**Screening of crystals that contain niobium by maximum zone-centre phonon frequency without LO shift**

Task: among 9 crystals that contain niobium, find one with a maximum zone-centre phonon frequency without LO shift of 419.3 cm⁻¹ ± 10.0 cm⁻¹. Candidates are calculated one by one with PET-MAD-S 1.6 in UPET. For reference, the bulk modulus of each candidate, known from previous calculations, is tabulated here.

| candidate | structure | bulk modulus (GPa) |
|---|---|---|
| TiNb3N4 | Imm2 | 255.47 |
| K6NbPSe8 | R3 | 17.01 |
| TaNbN2 | P3m1 | 238.08 |
| TaNb5P6 | Cm | 169.25 |
| Nb3N2 | R-3m | 231.28 |
| Zr2TiNbN4 | P-6m2 | 239.66 |
| HfNb3N4 | P-6m2 | 247.63 |
| Hf4NbN5 | I4/mmm | 231.53 |
| NbMoSiC | R3m | 220.08 |

Previous results show that, for crystals that contain niobium, the bulk moduli and maximum zone-centre phonon frequencies without LO shift mostly rise together: a higher bulk modulus goes with a higher maximum zone-centre phonon frequency without LO shift. The choice was made accordingly.

The search begins with NbMoSiC, which gives 625.5 cm⁻¹.

Above target, hence a candidate with a lower bulk modulus: K6NbPSe8 (bulk modulus 17.01 GPa) gives 414.2 cm⁻¹.

The crystal sought is therefore this one. No further candidates were examined.